### Finding the pressure that gives Li2Te (antifluorite) the wanted static permittivity

The target was a static permittivity of 7.59 for Li2Te (antifluorite), with a tolerance of 0.07, and the setting to find was the pressure. All runs used PBEsol in the unnamed plane-wave code. The set of settings open to calculation was 0, 2, 4 and 6 GPa, and nothing else.

The first run, at 0 GPa, gave 8.33. The result from the first run, made at an end setting, was too high. Because no setting existed past that end, the search could only continue in one direction, and 2 GPa gave 7.73. The last step had gone the right way but not far enough, so the next run was at 6 GPa, further on. It gave 7.15. The results at 2 GPa and 6 GPa bracketed the target, so I ran 4 GPa next, between them, and got 7.38. The search ended without a match. 7.59 lay between the results for the neighbouring settings 2 GPa and 4 GPa, yet both missed it by more than the tolerance. I reported 2 GPa, which gave 7.73, as the closest. Linear interpolation between the two put the target at roughly 2.8 GPa.

For reference, these were all the runs, in the order they were done:

```
pressure (GPa)	static relative permittivity
0	8.33
2	7.73
6	7.15
4	7.38
```